Screening of crystals that contain tantalum for a target density

The task is to identify which of 13 crystals that contain tantalum has a density of 15.0 g/cm³ within 0.4 g/cm³. Candidates are calculated one after another with PET-OMAD-S, using UPET 0.3.1. The table below summarizes the mean atomic mass of each candidate, which does not need to be calculated.

| candidate | structure | mean atomic mass (u) |
|---|---|---|
| Ta7W | Im-3m | 181 |
| Zr2TaNbN4 | Cm | 64 |
| TaNbSiC | R3m | 78 |
| ZrTaC2 | R-3m | 74 |
| TaAl2W3Mo2 | C2 | 122 |
| TaAl3 | P4/mmm | 65 |
| TaPt | Pmma | 188 |
| TaWMo2N4 | Pmm2 | 77 |
| Ta2C | CdI2 type | 125 |
| TaSi5C6 | R3 | 33 |
| Ta2NbWO8 | C2/m | 64 |
| TaNbB2 | P4/mmm | 74 |
| TiTaMoSi6 | P2 | 55 |

Candidates were chosen with reference to earlier results for crystals that contain tantalum, which show that a higher mean atomic mass mostly goes with a higher density.

The calculation for TaSi5C6, chosen as the first candidate, gives 5.0 g/cm³. As the value falls short of the target, a candidate with a higher mean atomic mass is chosen, namely Ta2C (125 u), which yields 15.2 g/cm³. As this value lies within the tolerance of the target, the search among the crystals was concluded with this candidate.